At which biaxial strain in the (001) plane does the mean nearest-neighbour distance of Pd2TeSe3 (Pc) reach 2.51 Å, within 0.01 Å? This was determined with rev-vdW-DF2 calculations in VASP 6.6.1. At -4.5, -3, -1.5 and 0 %, and at no other setting, runs could be performed.

The search begins at 0 %, where the result is 2.57 Å. It is known that stretching a crystal usually moves its atoms apart. With the current value too high, -1.5 % is chosen next and yields 2.56 Å. The last step went in the right direction but not far enough, so the next run is at -4.5 %, which gives 2.51 Å. Since this is within the tolerance, no further runs are needed, and the search is complete after three runs.